For 15 crystals that contain oxygen, the bulk modulus is not yet known. The crystal that reaches 227.7 GPa, within 5.0 GPa, is located by calculating the candidates successively with rigid-ion Morse in LAMMPS 22 Jul 2025.

Previous calculations have established the volume per atom of all candidates. The values are collected in the table that follows.

\begin{tabular}{lr}
\hline
candidate & volume per atom (Å³) \\
\hline
Ti2MnNi3O8 (R-3m) & 10.848 \\
Ti2GeSnO8 (P3) & 23.419 \\
MgZn3Si2Ge2O12 (P1) & 11.792 \\
Mg6ZnO7 (C2/m) & 9.459 \\
Mg2NiO3 (Immm) & 9.413 \\
MgZnSn4O10 (Amm2) & 12.933 \\
Ba4ZrSn3O12 (Im-3m) & 14.224 \\
ZrSi2SnO8 (Cm) & 24.220 \\
Li4Si3GeO10 (P1) & 11.939 \\
MgZn5O6 (C2) & 11.731 \\
Sr2Li2Mg2O5 (P-3m1) & 11.654 \\
MgTiO3 (C2/m) & 11.412 \\
Ba3CaTi4O12 (Im-3m) & 12.473 \\
ZnAl2O4 (spinel) & 9.323 \\
Ba4Si3GeO12 (P1) & 16.760 \\
\hline
\end{tabular}

The selection is guided by a trend found earlier for crystals that contain oxygen: those with a larger volume per atom tend to have a lower bulk modulus.

Starting with Ba4Si3GeO12, one obtains a bulk modulus of 38.3 GPa.

The value lies below the target. The search therefore turns to ZnAl2O4, whose volume per atom of 9.323 Å³ is smaller, and obtains 227.5 GPa.

This crystal therefore meets the requirement, and the search ends.